I searched 13 crystals of two elements for a Fermi velocity of 6.68 ×10⁵ m/s within 0.40 ×10⁵ m/s. The Fermi velocity of each candidate was computed individually with PBEsol in VASP. For each candidate, the volume per atom was already available from earlier calculations. These values are as follows.

| candidate | structure | volume per atom (Å³) |
|---|---|---|
| VIr | P4/mmm | 13.47 |
| InHg2 | I4/mmm | 24.23 |
| PtPb2 | fluorite | 25.15 |
| HgPd3 | I4/mmm | 15.73 |
| TiRe | CsCl type | 14.64 |
| In2Pd | I4/mmm | 19.29 |
| VPt | CsCl type | 14.57 |
| NiW | R-3m | 13.35 |
| GaNi3 | Cu3Au type | 10.99 |
| FeB | Cmcm | 7.75 |
| CoGe2 | CdI2 type | 14.14 |
| NiSi2 | P4/mmm | 12.94 |
| TiGe | R-3m | 15.80 |

For crystals of two elements, earlier results indicate that the Fermi velocity is mostly higher where the volume per atom is larger. I chose the candidates accordingly.

I began with In2Pd, which gave 11.39 ×10⁵ m/s. To bring the value down, I chose NiSi2, whose volume per atom is smaller at 12.94 Å³. Its result was 6.55 ×10⁵ m/s. This crystal is the one that was sought, and the search ended after two runs.